Target minimum direct gap search across crystals of space group Pm

Task: among 11 crystals of space group Pm, locate one whose minimum direct gap lies within 0.10 eV of 1.70 eV. Each candidate gets its own PBE calculation in VASP.

Earlier calculations give the volume per atom for each candidate, listed in the table below.

| candidate | volume per atom (Å³) |
|---|---|
| ZrTi3O8 | 18.019 |
| Mg2Zn2SeS3 | 22.488 |
| Sc2AlGaIn2N6 | 11.255 |
| Al2Ga6P7N | 19.547 |
| YAl3O6 | 11.233 |
| ZrHf2Pb3O9 | 14.702 |
| Al3InSb4 | 31.652 |
| ZrSi2Ge3N8 | 12.739 |
| RbLaAl2As2 | 33.533 |
| BaZn4Pb7S12 | 25.080 |
| Si2PbN4 | 12.599 |

The choice follows a trend from earlier results: in crystals of space group Pm, the volume per atom and minimum direct gap mostly move in opposite directions, so a larger volume per atom points to a smaller minimum direct gap.

We start with ZrTi3O8 and get 3.07 eV.

That is too high, so we move to a crystal with a larger volume per atom: BaZn4Pb7S12, at 25.080 Å³. It gives 1.61 eV.

BaZn4Pb7S12 yields 1.61 eV, close enough to 1.70 eV. Done after two runs.